Which of these 13 crystals that contain germanium has a volume per atom of 15.232 Å³, within 0.500 Å³? I calculate the volume per atom one candidate at a time, with r2SCAN in the unnamed plane-wave code.

Known mean atomic mass for all candidates:

| candidate | structure | mean atomic mass (u) |
|---|---|---|
| Ge2C | P-3m1 | 52.42 |
| YMgGe | P6_3/mmc | 61.95 |
| CaAg2Ge2 | I4/mmm | 80.22 |
| Si3Ge4SnPbC | Cm | 71.27 |
| Si4GeSnO12 | C222 | 27.54 |
| Ta2GeSn | P-6m2 | 138.31 |
| Si5GeN8 | I-4 | 23.22 |
| IrRu7Si6Ge2 | Pm | 75.84 |
| Sc4Co7Ge6 | Im-3m | 60.48 |
| Pd3GePb2 | R-3m | 134.38 |
| GeSb2Te2Se2 | Imm2 | 104.18 |
| Si6Ge7Pb2C | P3m1 | 68.96 |
| Hf2Co4Si3Ge | Amm2 | 74.96 |

Earlier results for crystals that contain germanium show that those with a higher mean atomic mass mostly have a larger volume per atom. I use this to choose candidates.

I begin with GeSb2Te2Se2 and get a volume per atom of 30.314 Å³.

Too high. Moving to a lower mean atomic mass, the next choice is Si5GeN8 (23.22 u), which yields 9.823 Å³.

The last two results, joined by a straight line, point to a mean atomic mass of about 44.59 u. I pick Ge2C, at 52.42 u, and get 15.339 Å³.

That matches 15.232 Å³, so the search ends here.